Adjusting the strain along [0001] under uniaxial stress to reach a set maximum zone-centre phonon frequency without LO shift in InP (wurtzite)

The strain along [0001] under uniaxial stress at which the maximum zone-centre phonon frequency without LO shift of InP (wurtzite) attains 292 cm⁻¹, within 1 cm⁻¹, was located by means of PBE calculations in Quantum ESPRESSO. Runs are available at 0, +1.5, +3 and +4.5 % and at no other settings.

The first run was performed at 0 % and gave 315 cm⁻¹.

An extreme setting was used for the first run, and its value exceeded the target. The remaining candidates therefore all lay to one side of it. Moving to +1.5 % gave 308 cm⁻¹.

A linear estimate based on the last two runs places the target near +4.9 %. We therefore calculated at +4.5 %, the closest available setting, and obtained 292 cm⁻¹.

The result is within the tolerance, and no further runs were needed. In total the search took three runs.